This workflow searches 9 crystals of space group P3m1 for one whose lattice parameter a equals 4.0957 Å to within 0.0400 Å, calculating candidates one after another with revPBE+D3(BJ) in Quantum ESPRESSO. For all candidates the mean atomic mass is known in advance, as the following table shows.

```
candidate  mean atomic mass (u)
GaInSb2                   107.0
GaInP2                     61.6
GaInAs2                    83.6
CdPbI4                    137.9
AlIn2SbN2                  67.7
Mg2SeS                     39.9
GaInN2                     53.1
Ga3AsN4                    42.5
AlIn2SbP2                  73.4
```

Earlier results for crystals of space group P3m1 indicate that a higher mean atomic mass mostly goes with a larger lattice parameter a, and the workflow uses this to choose among the candidates. Starting the search, CdPbI4 is calculated first and gives 4.3431 Å. Since the result lies above the target, a crystal with a lower mean atomic mass is taken next: GaInAs2, at 83.6 u, which gives 4.1344 Å. This crystal satisfies the target within the tolerance, which ends the search after two runs.